Using PBEsol in Quantum ESPRESSO 7.5, we determine the strain along [111] under uniaxial stress at which C (diamond) attains a birefringence of -0.0311, to within 0.0060. We compute this quantity only at -2.4, -1.2, 0, +1.2 and +2.4 %.

We start at -2.4 % and obtain -0.0520. The search starts at one end of the range, where the value turns out too low. The remaining settings all lie on one side, and the run with -1.2 % returns -0.0273. With this value inside the tolerance around the target of -0.0311, the search concludes. Interpolating between the runs places a value of exactly -0.0311 at about -1.38 %.